Searching among crystals that contain carbon for a target minimum direct gap

Task: among 12 crystals that contain carbon, find one with a minimum direct gap of 1.2 eV to within 0.2 eV. Candidates are calculated one after another with PBEsol in Quantum ESPRESSO. Earlier calculations give the mean nearest-neighbour distance for all candidates, collected in this table.

```
candidate       structure  mean nearest-neighbour distance (Å)
TiGeC2             P6_3mc                                 1.99
Li2MgC2O6             R-3                                 1.49
GeC2O6               C222                                 1.42
NaAuC2N2              R-3                                 1.53
Al2TeC              I-42d                                 2.17
CaC2               I4/mmm                                 1.69
MgAl2C2             P-3m1                                 2.10
HfSi2C3            P6_3mc                                 1.93
Cs2LiIrC6N6         Fm-3m                                 1.62
Si3Ge2C5              R3m                                 1.91
Be2C         antifluorite                                 1.87
MgB2C2              P-3m1                                 1.78
```

Earlier work on crystals that contain carbon suggests a rule of thumb: where the mean nearest-neighbour distance is larger, the minimum direct gap is mostly smaller. We follow it here. Run 1 is Al2TeC, and the minimum direct gap comes out as 0.6 eV. That falls short. Trying a smaller mean nearest-neighbour distance with TiGeC2 (1.99 Å) gives 1.3 eV. That matches 1.2 eV within the tolerance, so this is our crystal.